## Target isotopically pure lattice thermal conductivity at 300 K for ZnCdSe2 (P-4m2): search over pressure

At which pressure does the isotopically pure lattice thermal conductivity at 300 K of ZnCdSe2 (P-4m2) reach 6.67 W/(m K), within 0.20 W/(m K)? We answer this with PBEsol calculations in VASP. Calculations can be done at 0, 2, 4 and 6 GPa only, which sets the resolution of the answer.

We start at 0 GPa and obtain 7.42 W/(m K).

Run one was made at the edge of the available settings. Its value was too high, which leaves settings on one side only. Setting 2 GPa comes next and gives 6.53 W/(m K). With this, the target is met and the search is complete.